The question is which of 14 crystals that contain zinc has a formation energy of -0.24 eV/atom, within 0.03 eV/atom. The formation energy is calculated with PET-MAD-S 1.6 in UPET, one candidate at a time.

Previous calculations provide the mean nearest-neighbour distance for all candidates, as follows:

```
candidate   structure  mean nearest-neighbour distance (Å)
ZnAu2SnS4       I-42m                                2.403
ZnCuAgPt         Pmm2                                2.577
Rb3KZnP2          R3m                                2.882
Zn2CdSe3           Cm                                2.481
Zn3Hg2SeS4        R3m                                2.407
Zn2CdHgS4        P3m1                                2.410
Zn2SeS           P3m1                                2.373
Zn3Te2Se        I-4m2                                2.564
ZnCdSi2As4        I-4                                2.411
Mg2ZnC3N6        C2/m                                1.464
Zn5TeS4          R-3m                                2.542
Zn4SeS3          Pmm2                                2.349
Zn6HgPbS8        P3m1                                2.397
ZrZn3           Fm-3m                                2.748
```

In earlier results for crystals that contain zinc, the formation energy was mostly higher where the mean nearest-neighbour distance was larger. I took this as the guide for the search.

The search begins with Zn5TeS4, whose formation energy is -0.59 eV/atom.

Since the value is too low, the next choice is ZrZn3, whose mean nearest-neighbour distance is larger at 2.748 Å. The result is -0.22 eV/atom.

This is the crystal in question. The search is finished after two runs.